The search concerns 15 crystals of three elements, and the goal is a shear modulus of 127 GPa, within 4 GPa. With GFN1-xTB in tblite, the candidates are calculated one at a time.

For every candidate the mean nearest-neighbour distance is already known from earlier calculations. The table below collects these values.

| candidate | mean nearest-neighbour distance (Å) |
|---|---|
| ScGa3O6 (R3) | 1.888 |
| In6AsP5 (R3) | 2.588 |
| Ti5C2N3 (R-3m) | 2.076 |
| Si2GeSn (Fmm2) | 2.458 |
| TaSi3Ge4 (P-4m2) | 2.431 |
| Al2GaP3 (Imm2) | 2.403 |
| Ti4VC5 (R-3m) | 2.105 |
| Ga3AlAs4 (P-43m) | 2.453 |
| Zr2CuSe4 (spinel) | 2.540 |
| V4CN3 (Pmmm) | 2.028 |
| Ga8As3P5 (Pm) | 2.449 |
| B3AsN2 (C2/m) | 1.570 |
| InB3N4 (P-43m) | 1.720 |
| In4AsP3 (R-3m) | 2.690 |
| AlInP2 (P3m1) | 2.437 |

In the search that follows, one guide is the trend seen earlier for crystals of three elements: where the mean nearest-neighbour distance is larger, the shear modulus is mostly lower.

We begin with In6AsP5, which gives 24 GPa.

This is too low, so a crystal with a smaller mean nearest-neighbour distance comes next: InB3N4, with 1.720 Å. It gives 124 GPa.

This crystal is the one sought, and the search ends after two runs.